# Searching crystals that contain vanadium for a wanted formation energy

Which of 11 crystals that contain vanadium has a formation energy of -0.220 eV/atom, within 0.050 eV/atom? The formation energy is calculated with LDA in CP2K, one candidate at a time. Below, the known mean atomic mass of each candidate is listed:

| candidate | structure | mean atomic mass (u) |
|---|---|---|
| VBiSe4 | Cmcm | 95.97 |
| TiVGe2 | P4/mmm | 61.02 |
| V3Bi2 | R-3m | 114.16 |
| V2GaC | P6_3/mmc | 45.90 |
| VMoS4 | Pmma | 45.86 |
| VN | zinc blende | 32.47 |
| V2SnC | P6_3/mmc | 58.15 |
| VGe2SbTe5 | P3m1 | 106.22 |
| VSnBC | R3m | 48.12 |
| V2SeS | C2/m | 53.23 |
| VMoSi4 | Cmme | 43.21 |

Among crystals that contain vanadium, earlier results show that a higher mean atomic mass mostly goes with a higher formation energy. We use this to choose the next candidate.

As a first candidate, V2SeS gives -0.938 eV/atom. The result is too low, so the search moves to a higher mean atomic mass. For VBiSe4, with 95.97 u, the value is -0.226 eV/atom. This crystal matches the target of -0.220 eV/atom within the tolerance, so it is the one we were looking for.